**The volume per atom of Zn5CdO6 (P3m1) as the share of O replaced by S is varied**

Our question concerns Zn5CdO6 (P3m1): what share of O replaced by S brings its volume per atom to 15.91 Å³, give or take 0.40 Å³? To find out, we run LDA calculations in CP2K. Keep in mind that runs are available only at 0, 33.3, 50, 83.3 and 100 %, so the answer has to be one of these values.

At 100 %, where we start, the calculation gives 19.57 Å³. Since the first run already sat at an end of the range and came out too high, the search can only move the other way. 83.3 % gives 18.27 Å³.

A straight line through the last two runs reaches the target at about 53 %. The nearest available setting is 50 %, and it gives 15.72 Å³. The result is within the accepted tolerance, so we can stop.